This search looked for a crystal among 16 films with (010) faces with an ionisation energy of 4.50 eV, within 0.20 eV. The ionisation energy was computed one candidate at a time, with HSE03 in VASP 6.6.1. All crystals had first been relaxed with PBE, and these structures were then used for the calculations. The table below lists the band gap of each candidate, taken from earlier calculations.

| candidate | crystal structure | film | band gap (eV) |
|---|---|---|---|
| ZnSnAsP(010) | Cc | 12.3 Å | 0.986 |
| TiGeO4(010) | Cmmm | 16.3 Å | 2.340 |
| SiO2(010) | Pna2_1 | 14.3 Å | 5.159 |
| Ba2Sn(010) | Pnma | 11.4 Å | 0.346 |
| Sc2GeTe3Se(010) | Imm2 | 8.8 Å | 1.028 |
| SiGe5(010) | Imm2 | 18.2 Å, H-capped | 0.970 |
| HfO2(010) | P2_1/c | 7.8 Å | 2.826 |
| Al2In3As4P(010) | Cm | 4.2 Å | 2.276 |
| GaIn2SbAs2(010) | Imm2 | 13.1 Å | 0.879 |
| SiGe(010) | Imm2 | 17.8 Å, H-capped | 1.307 |
| SiGeN2O(010) | Cm | 6.0 Å | 2.845 |
| ZrTiO4(010) | P2_12_12 | 12.8 Å | 4.001 |
| AlAgSeS(010) | Cc | 8.3 Å | 2.542 |
| TiO2(010) | Pnma | 5.7 Å | 4.657 |
| Ge2TeS(010) | Cm | 6.0 Å | 1.099 |
| Ba3Cd2Sb4(010) | C2/m | 4.9 Å | 0.877 |

Since earlier results for films with (010) faces mostly paired a larger band gap with a higher ionisation energy, this was used to decide which candidate to try.

First, TiGeO4(010) was calculated, giving an ionisation energy of 8.58 eV. Since the result was above the target, I moved to a smaller band gap and took Ba2Sn(010) (0.346 eV). This gave 2.45 eV. From a straight line through the last two results, the target corresponded to a band gap of about 1.013 eV. Among the candidates left, Sc2GeTe3Se(010) was nearest at 1.028 eV. Its result was 4.85 eV. A linear estimate from the last two results placed the target at a band gap of about 0.929 eV. The nearest candidate left was SiGe5(010) (0.970 eV), which gave 4.64 eV. This crystal was therefore the one sought, found after four runs.